Setting the band gap of Al5GaN6 (P31m) through the biaxial strain in the (0001) plane

Goal: the biaxial strain in the (0001) plane at which Al5GaN6 (P31m) has a band gap of 5.30 eV, within 0.03 eV. Calculations with HSE06@PBE in GPAW 26.7.0. The input structures are PBEsol relaxed structures. Only -0.8, 0, +0.8 and +1.6 % are available as settings.

At 0 % the result is 5.13 eV. The value is below target. One run does not show which way to go, so +0.8 % is tried next, giving 4.96 eV. A straight line through the last two results points to about −0.80 %. −0.8 % is the nearest setting and gives 5.30 eV. This lies within tolerance. No further runs are needed.